Target: a density of 2.745 g/cm³ for Si3GeO8 (C2), to within 0.006 g/cm³, by varying the strain along [001] under uniaxial stress. Calculations were done with PBEsol in VASP. Only -3, -2, -1 and 0 % can be used as settings for the runs.

The run at 0 % comes out at 2.668 g/cm³. So far the result is too low, and stretching a crystal usually lowers its density. That points to −1 %, which gives 2.698 g/cm³.

From the last two runs, a linear estimate gives roughly −2.6 %. The run at −3 %, the closest available, yields 2.758 g/cm³. The target is enclosed by −3 % and −1 %. A run at −2 %, between them, yields 2.728 g/cm³. Neither −3 % nor −2 % gets within the tolerance of the target, although 2.745 g/cm³ lies between their results and the two settings are neighbours. The nearer is −3 %, giving 2.758 g/cm³. Interpolating linearly gives about −2.6 %.